Share of Ge replaced by Si as a handle on the mean nearest-neighbour distance of Ge (diamond)

We look for the share of Ge replaced by Si at which Ge (diamond) has a mean nearest-neighbour distance of 2.510 Å, within 0.004 Å, using GFN1-xTB in tblite 0.8.0. Keep in mind that runs can be done only at 0, 12.5, 62.5 and 75 %.

The search begins with a run at 62.5 %, which gives 2.437 Å. The value is below the target. Since one run gives no direction, we try 12.5 % next, which gives 2.486 Å. Still short of the target, so we move on to 0 %, which gives 2.513 Å. This meets the target of 2.510 Å within the tolerance, so no further runs are needed. In total the search took three runs.